The question is which biaxial strain in the (100) plane brings the mean nearest-neighbour distance of HfPtS4 (P2/m) to 2.4311 Å, within 0.0007 Å. Each run uses r2SCAN+D3(BJ) in VASP. The search is limited to runs at -1.5, -0.75, 0, +0.75 and +1.5 %.

At 0 %, the result is 2.4372 Å. The current value is too high. As stretching a crystal usually moves its atoms apart, the search steps to -1.5 % and obtains 2.4307 Å. That is close enough to 2.4311 Å, within tolerance, so no further run is made. Interpolating between runs puts exactly 2.4311 Å at about -1.408 %.